**Tuning the minimum direct gap of Ta2O5 (Pmmn) by strain along [010] under uniaxial stress**

The target is a minimum direct gap of 5.135 eV for Ta2O5 (Pmmn), with a tolerance of 0.004 eV. The setting varied is the strain along [010] under uniaxial stress. Each run uses GLLB-SC in GPAW 26.7.0. All calculations start from structures that PBE had already relaxed. Runs were possible only at the settings -1.5, -0.75, 0 and +0.75 %.

A first calculation at -1.5 % returns 5.190 eV. Since the first setting lies at one end of the range, a result that is too high leaves only one side open. The search moves to 0 %. This run gives 5.133 eV. This value meets the target of 5.135 eV within the tolerance. The search is complete. By interpolation, the setting for exactly 5.135 eV is about -0.053 %.